Question: at which pressure does the lattice parameter c of Bi (P4/nmm) reach 3.2277 Å, within 0.0002 Å? We answer this with PBEsol calculations in VASP. The list of possible settings is fixed: 0, 0.5, 1 and 1.5 GPa. Runs at other settings are not possible.

Run 1 is at 0 GPa and gives 3.2283 Å. The last result is too high. The relevant physics is that pressure usually shortens the lattice parameters. 1 GPa lies on the side this suggests. Its result is 3.2229 Å. The results at 0 GPa and 1 GPa bracket the target. We try 0.5 GPa, which lies in between. The result is 3.2278 Å. That is within the tolerance of the target. The search ends here. Interpolated between the runs, the setting for exactly 3.2277 Å is about 0.510 GPa.